The aim here is to find the uniaxial strain along z at which the volume per atom of MoS2 (3R-MoS2 type) reaches 16.21 Å³ within 0.01 Å³, using PBEsol calculations in the unnamed code. Runs are available at -0.23, -0.2, 0 and +5.87 % and at no other settings, which means the setting in question can only be one of these.

At +5.87 %, the first value obtained is 17.16 Å³. It is known that stretching a crystal usually gives it more volume. With the current value too high, this pointed the search toward 0 %, and the run there gave 16.21 Å³. This lies within the tolerance, so the search ends here after two runs.